Matching a wanted density among crystals of two elements

Among 11 crystals of two elements, we seek one whose density is 3.06 g/cm³, within 0.30 g/cm³. Calculations with PBE in VASP check the candidates one at a time.

For each candidate, the table shows its known mean atomic mass.

| candidate | structure | mean atomic mass (u) |
|---|---|---|
| AgSn2 | R-3m | 115.10 |
| Sc2O3 | R-3c | 27.58 |
| GaIn | Aem2 | 92.27 |
| Ni5Pt | Cmmm | 81.42 |
| La2O3 | P-3m1 | 65.16 |
| Mg2Ni | antifluorite | 35.77 |
| SiC | P-6m2 | 20.05 |
| HfN | wurtzite | 96.25 |
| Ni2W3 | I4/mmm | 133.78 |
| AlCl3 | R-3c | 33.33 |
| Ta2S5 | Pbam | 74.60 |

A rule of thumb guides the next pick. In earlier results for crystals of two elements, those with a higher mean atomic mass mostly have a higher density. For Sc2O3, the first candidate, the density is 3.83 g/cm³. The result is above the target. We turn to a crystal with a lower mean atomic mass: SiC, at 20.05 u. Its result is 3.01 g/cm³. That is close enough to 3.06 g/cm³. The search among the crystals ends here.